We require the pressure that brings the band gap of LiLaMo2O8 (I-4) to 5.265 eV (tolerance 0.005 eV). Runs were made with GPAW at the HSE06@PBE level. The crystal structures were relaxed beforehand with PBEsol. Only the settings 0, 2, 4 and 8 GPa are available for calculation.

Starting at 0 GPa, the value obtained is 5.294 eV. Because the first setting was at the edge of the range and its value was too high, the remaining settings all lie in one direction. 2 GPa follows and returns 5.282 eV. Drawing a straight line through the two most recent results puts the target near 4.8 GPa. At 4 GPa, the closest available setting, the result is 5.268 eV. That is within tolerance. The required setting is 4 GPa, giving 5.268 eV against a target of 5.265 eV, found in three runs.